### Matching a required formation energy within a set of crystals of space group C222

Among 9 crystals of space group C222, one is sought whose formation energy equals -0.13 eV/atom within 0.02 eV/atom. The candidates are calculated one after the other with PET-OMat-S in UPET 0.3.1.

Earlier calculations give the following values of mean nearest-neighbour distance for the candidates.

```
candidate	mean nearest-neighbour distance (Å)
Ti2TaAl6	2.7176
CuAuSn8	2.8150
TiTaSi3Ge	2.5764
TiTa2Si6	2.5692
TiVSi3Ge	2.5299
TiNbSi3Ge	2.5771
ZnFeSn8	2.7139
NiAuSn8	2.7631
In2SbAs	2.9110
```

Since earlier results for crystals of space group C222 show that a larger mean nearest-neighbour distance mostly accompanies a higher formation energy, this relation serves as a guide in choosing among the candidates.

The search begins with TiTaSi3Ge. Its formation energy is calculated to be -0.45 eV/atom.

To raise the result, the search moves to a larger mean nearest-neighbour distance: NiAuSn8, with 2.7631 Å, gives -0.10 eV/atom.

A straight line through the last two results puts the target at a mean nearest-neighbour distance of about 2.7471 Å. Of the crystals left, Ti2TaAl6 comes nearest, with 2.7176 Å. It gives -0.14 eV/atom.

The search is thus complete: this crystal meets the requirement within the tolerance.